The question addressed is which biaxial strain in its plane brings the ionisation energy of ZrPbBr6 (single layer) to 6.85 eV, within 0.01 eV. Answers are obtained from LDA calculations carried out in GPAW 26.7.0 with local orbitals. Prior to these calculations, all structures were relaxed with r2SCAN. Within this study, a crystal can be evaluated at -3, -1.5, 0, +1.5 and +3 % only.

Starting at 0 %, one obtains 6.97 eV. The result lies above the target. To establish which way to proceed, the calculation is repeated at -3 %, with the result 6.85 eV. This agrees with the target of 6.85 eV within the tolerance, and the search ends after two runs.